The search covers 9 crystals that contain gallium, looking for one with a band gap of 3.750 eV, within 0.100 eV. Each candidate is calculated separately with r2SCAN+rVV10 in VASP. The atomic positions and cell shapes were taken from PBE relaxations done beforehand. For each candidate, the table below gives its mean atomic mass, which is known beforehand.

| candidate | structure | mean atomic mass (u) |
|---|---|---|
| Al2GaInN4 | I-42m | 36.8 |
| Al2Ga2Se3S3 | P1 | 52.7 |
| SrZrGa4Pd4 | P4mm | 88.3 |
| AlGa3O6 | R3 | 33.2 |
| AlGa2N3 | P3m1 | 34.7 |
| Hf6GaPb | Pm-3 | 168.5 |
| Ga6AsN5 | P31m | 46.9 |
| Mn3Ga | Pm-3n | 58.6 |
| CaGa2C2 | P2/m | 40.7 |

The search is guided by earlier results for crystals that contain gallium, in which a higher mean atomic mass usually came with a smaller band gap.

1. The search starts with CaGa2C2, whose band gap turns out to be 0.000 eV.
2. That is too low, so the next candidate should have a lower mean atomic mass: AlGa3O6, at 33.2 u. It gives 3.706 eV.

That matches the target of 3.750 eV within the tolerance, so the search ends with this crystal.